This section describes a search for the biaxial strain in the (110) plane that brings the strain normal to the plane of AlInB2Sb4 (P-4m2) to 1.8 %, within a tolerance of 0.2 %. All runs used PBE in the unnamed code. Runs could be performed only at -2, -1, +1 and +2 %.

The search begins at -1 %, with a result of 1.0 %. At this point the value is too low. It is known that a crystal that is stretched in a plane usually gets thinner across it. Following this, we chose -2 %, which gives 1.9 %. The result falls within the tolerance, which completes the search after two runs.